# A worked search: band gap across crystals that contain germanium

This example shows how to search 13 crystals that contain germanium for a band gap of 0.8 eV, to within 0.1 eV, by calculating the band gap of one candidate at a time with GLLB-SC in GPAW. Before these calculations, the crystal structures were relaxed with a different method, rev-vdW-DF2.

The table below lists the mean atomic mass of each candidate, which is already known.

| candidate | mean atomic mass (u) |
|---|---|
| GeF2 (P2_12_12_1) | 36.9 |
| Sc2Ge2Se5 (P-3m1) | 70.0 |
| Ge4TeSeS2 (Pc) | 70.2 |
| GeSnSb4Te8 (C2/m) | 121.4 |
| MgGeSn2O4 (Cm) | 49.8 |
| GeSiC2 (Amm2) | 31.2 |
| Sc2Ge2S5 (P-3m1) | 43.9 |
| Sc2Ge2Te5 (P-3m1) | 97.0 |
| Ge3SnSe3S (Pm) | 75.7 |
| Ge8Te2Se5S (Pm) | 78.9 |
| Ge8Se7S (Pm) | 72.9 |
| GeBi4Te7 (P-3m1) | 150.1 |
| Ge2TeS (Pmc2_1) | 76.2 |

Earlier results for crystals that contain germanium show that those with a higher mean atomic mass mostly have a smaller band gap. We use this to guide our choice.

We start with GeF2, whose band gap comes out as 6.3 eV.

We are above the target, so we go to GeBi4Te7, whose mean atomic mass is higher at 150.1 u. This gives 0.8 eV.

That falls within the tolerance, so the search among the crystals is complete.